Step by step: matching a target effective electron mass among crystals of space group Pm

Here we search among 8 crystals of space group Pm for an effective electron mass of 0.7 mₑ. A result within 0.1 mₑ counts as a match. We calculate the candidates one after another with PBEsol in GPAW 26.7.0. The following table gives one value per candidate: its minimum direct gap, as found in earlier calculations.

| candidate | minimum direct gap (eV) |
|---|---|
| Al4Ga4SbAs7 | 0.4 |
| Hf2SiSnO8 | 2.8 |
| K2GeSnCl6 | 2.8 |
| KCuH2O2 | 0.8 |
| Zn2Cd2TeSe3 | 0.7 |
| Si11Ge5 | 0.5 |
| Si8GeSnC10 | 1.0 |
| ZrSiGeN4 | 2.1 |

Earlier calculations on crystals of space group Pm show a trend that guides our choice: crystals of this kind with a larger minimum direct gap mostly have a larger effective electron mass.

To begin, we calculate Si8GeSnC10 and obtain an effective electron mass of 0.3 mₑ. Too low, so next comes ZrSiGeN4 with a larger minimum direct gap of 2.1 eV, giving 0.7 mₑ. ZrSiGeN4 meets the target with 0.7 mₑ. The search took two runs.